Worked exercise: from a list of 12 crystals that contain niobium, identify one with a shear modulus of 131 GPa, give or take 5 GPa. The calculations use PET-MAD-S 1.6 in UPET and are done one by one. Earlier calculations have provided the formation energy for every candidate. These are collected in the following table.

```
candidate,structure,formation energy (eV/atom)
HfNbAl6,C2/m,-0.4424
NbMo3,R-3m,-0.0429
HfNbMo2,P2/m,-0.0012
Hf2Nb2CN3,R-3m,-1.3908
NbGaBr6,R-3,-1.0166
HfNbC2,P4/mmm,-0.9135
Ta2NbN3,P-62c,-1.2971
Ti4NbN5,R-3m,-1.8242
TaNb3As2P2,Pmm2,-0.9034
TiNbSi3Ge,C2,-0.4844
Hf2NbMo2C5,I4/mmm,-0.5431
TaNb5N6,Cm,-1.3370
```

For crystals that contain niobium, earlier results indicate that the shear modulus is mostly lower where the formation energy is higher. We let this steer the search. Starting with TaNb5N6, the calculation gives 214 GPa. To bring the value down, we move to TiNbSi3Ge, whose formation energy of -0.4844 eV/atom is higher. Its result is 116 GPa. A straight line through the last two results puts the target at a formation energy of about -0.6149 eV/atom. Of the candidates left, Hf2NbMo2C5 (-0.5431 eV/atom) comes nearest, and it gives 135 GPa. This is the crystal we were looking for, so the search ends here.